Goal: find the biaxial strain in the (0001) plane at which the minimum direct gap of SiO2 (P6_222) reaches 6.336 eV, within 0.002 eV. Calculations with r2SCAN+rVV10 in VASP are used to answer this. Before these calculations, all crystal structures had been relaxed with PBEsol. Only -3, -1.5, 0, +1.5 and +3 % are available as settings for the runs.

The search starts at 0 %, which gives 6.284 eV.

The value lies below the target. Since one run cannot tell which direction helps, a second is made at −3 %, with 6.113 eV.

The target should fall at about +0.9 %, going by a straight line through the last two runs. +1.5 % is the nearest available choice and gives 6.331 eV.

Right direction, too short a step. Moving on to +3 % gives 6.337 eV.

This meets the tolerance. Search finished.